Screening crystals of space group Pm that contain sulfur for a target density

Using PBE in SIESTA 5.4.2, we calculate the density of 15 crystals of space group Pm that contain sulfur one by one until we find a density of 4.7 g/cm³ within 0.1 g/cm³. The mean atomic mass is already known for every candidate and is listed below.

| candidate | mean atomic mass (u) |
|---|---|
| Cd4Te3S | 108.1 |
| HgPb3SeS3 | 124.7 |
| Zn3PbTeSe2S | 90.1 |
| Sr2SeSO6 | 38.2 |
| Zn8Te5Se2S | 84.4 |
| MgCd3SeS3 | 67.1 |
| Pd2Te2SeS | 96.5 |
| Mn3HgSeS3 | 67.6 |
| Mg3HgSeS3 | 56.1 |
| MgZn3SeS3 | 49.4 |
| MgZn3TeSe2S | 67.3 |
| Sn2Pb2Te2SeS | 127.3 |
| CdGeS2 | 62.3 |
| Pt2Te2SeS | 126.1 |
| ZnCdSeS | 72.2 |

Earlier results for crystals of space group Pm that contain sulfur show that those with a higher mean atomic mass mostly have a higher density. We use this to decide which candidate to try next. Starting with Mg3HgSeS3, we find a density of 3.7 g/cm³. The result is below target, so Mn3HgSeS3, with a higher mean atomic mass of 67.6 u, is next. It gives 4.7 g/cm³. We have found the crystal we were looking for, after two runs.